Among 10 crystals of space group R-3c, we looked for a crystal with a band gap of 3.244 eV, within 0.200 eV. Each candidate was calculated separately with AM05 in VASP 6.6.1. For each candidate, the volume per atom was available from previous calculations. These values are listed here.

```
candidate,volume per atom (Å³)
Al2O3,8.6
LaGaO3,11.7
AlF3,11.4
Zr3N,17.7
Zr3C,18.4
YAlO3,10.1
InBO3,10.6
AlCl3,20.5
LiBiO3,12.2
LiTaO3,10.7
```

We used a trend seen in earlier results for crystals of space group R-3c: a larger volume per atom mostly went with a smaller band gap. The first candidate was YAlO3, whose band gap came out at 5.068 eV. The result was above the target, and we moved to a larger volume per atom with LiBiO3 (12.2 Å³), which gave 0.633 eV. Drawing a straight line through the last two results gave a volume per atom of about 11.0 Å³ for the target. We chose LiTaO3, whose volume per atom of 10.7 Å³ was nearest among those left, and obtained 3.208 eV. This was the crystal we had been looking for, and the search ended there.